Finding the biaxial strain in the (0001) plane that gives ZnS (R3m) a chosen minimum direct gap

For ZnS (R3m), which biaxial strain in the (0001) plane gives a minimum direct gap of 2.148 eV, within 0.003 eV? We answer this with calculations in VASP, using PBEsol. The choice of settings is limited to -0.8, 0, +0.8 and +1.6 %, and no further values can be calculated.

At 0 %, the starting point, the result is 2.141 eV. The result falls short of the target, but it does not tell us which way to go. A second run at −0.8 % gives 2.149 eV.

That is close enough to the target to count, and the search ends here. To reach 2.148 eV exactly, interpolation between the runs suggests a setting of about −0.700 %.